### The mean nearest-neighbour distance of Ni2SiGe (Pmc2_1) as a function of biaxial strain in the (001) plane

Using MACE-MPA-0 in MACE, I searched for the biaxial strain in the (001) plane that brings the mean nearest-neighbour distance of Ni2SiGe (Pmc2_1) to 2.3114 Å, within 0.0002 Å. Runs can be done at -2.4, -1.2, 0, +1.2 and +2.4 % and at no other setting.

The first run, at +2.4 %, gave 2.3271 Å. At this point the result was too high. It is known that stretching a crystal usually moves its atoms apart, and that told me which side to search on. The next setting was 0 %, with a result of 2.3150 Å. Drawing a straight line through the last two results, I expected the target near −0.7 %. The closest setting I could use was −1.2 %, which gave 2.3120 Å. Since the last step helped but fell short, I moved on to −2.4 %, which gave 2.3115 Å. Since this lies within the tolerance, no further runs were needed. The search took four runs in total.